Among 12 single layers, I searched for one whose electron affinity is 3.09 eV to within 0.10 eV. Each candidate was calculated separately with HSE06@PBE in GPAW 26.7.0. All structures used here had first been relaxed with rev-vdW-DF2.

Earlier calculations provide the band gap for all candidates. I list them here.

| candidate | band gap (eV) |
|---|---|
| GaSBr | 2.27 |
| BP | 1.38 |
| PbC2O4 | 4.60 |
| WBr2O2 | 1.87 |
| TlGeF3 | 5.49 |
| GeSnO2 | 2.56 |
| PtSnSe4 | 1.80 |
| CaCl2 | 7.56 |
| CdMoTeO6 | 4.61 |
| HfSnO3 | 4.76 |
| CdPbBr4 | 3.81 |
| Ge6Sn2Se5S3 | 1.52 |

Earlier results for single layers link the two properties: a larger band gap mostly means a smaller electron affinity. I pick the candidate accordingly. I started with WBr2O2 and obtained 5.66 eV. To bring the value down, I picked HfSnO3, with a larger band gap (4.76 eV), and got 1.43 eV. Linear estimate: band gap of about 3.63 eV. Nearest remaining candidate: CdPbBr4, 3.81 eV. Result: 3.52 eV. By a linear estimate from the last two results, the target corresponds to a band gap near 4.01 eV. The closest candidate left is PbC2O4, at 4.60 eV. It gave 2.36 eV. The search closes without a match. Judging by the guiding rule and what I have computed so far, the band gap of the wanted crystal should be between 3.81 eV and 4.60 eV. Among the candidates I have not yet tried, none lies in this window. The nearest value I obtained was CdPbBr4's, at 3.52 eV.